**Data on Ti5Nb (Pmmm): biaxial strain in the (010) plane and the resulting strain normal to the plane**

The question is which biaxial strain in the (010) plane gives Ti5Nb (Pmmm) a strain normal to the plane of 4.684 %, within 0.500 %. It is answered by calculations with optB88-vdW, carried out in SIESTA 5.4.2. Calculations are available only at the following settings: -2.4, -1.2, +1.2 and +2.4 %.

Starting at +1.2 %, the result is -2.422 %.

It is known that a crystal that is stretched in a plane usually gets thinner across it. With the current value too low, the next run therefore uses -2.4 % and returns 4.580 %. That is close enough to 4.684 %, and no further runs are made. In total two runs were needed.